This section finds the biaxial strain in the (11-20) plane at which the band gap of CdSnO3 (R32) comes to 0.46 eV, within 0.01 eV, using calculations with PBE in GPAW. Calculations are available only at -3, -1.5, 0, +1.5 and +3 %.

The calculation at -1.5 %, the first in the series, gives 0.51 eV. The result lies above the target. Since one run cannot show the direction, a second one is made at +1.5 %. It yields 0.39 eV. A linear estimate from the two latest runs gives about -0.3 %. Running at 0 %, the closest available setting, yields 0.46 eV. This meets the target of 0.46 eV within the tolerance, which ends the search.